## Biaxial strain in the (111) plane as a control on the minimum optical phonon frequency of C (diamond)

We ask at which biaxial strain in the (111) plane the minimum optical phonon frequency of C (diamond) reaches 1279.97 cm⁻¹, within 2.00 cm⁻¹, and answer this with PBE calculations in ABINIT. Calculations are available only at the following settings: -1, -0.5, +0.5 and +1 %.

At −1 %, the initial run returns 1298.98 cm⁻¹.

Starting from an end setting, the search obtained a value above the target, so only settings on the opposite side remain under consideration. Of these, +0.5 % is taken next and gives 1279.99 cm⁻¹. With the result now inside the tolerance, the search ends. It required two runs in all.